This workflow searches for the strain along [0001] under uniaxial stress that brings the transverse strain of Ga4InSbP4 (R3m) to -0.18 % (tolerance 0.02 %). Each run is an r2SCAN calculation in VASP 6.6.1. The workflow supports runs at the following settings only: -1, -0.5, +0.5 and +1 %.

The search begins with a run at -0.5 %. The result is 0.10 %. At this point the result is too high. It is known that a crystal that is stretched in one direction usually shrinks across it, so the search moves to +1 %, obtaining -0.18 %. The result is close enough to -0.18 %, and the search stops here after two runs.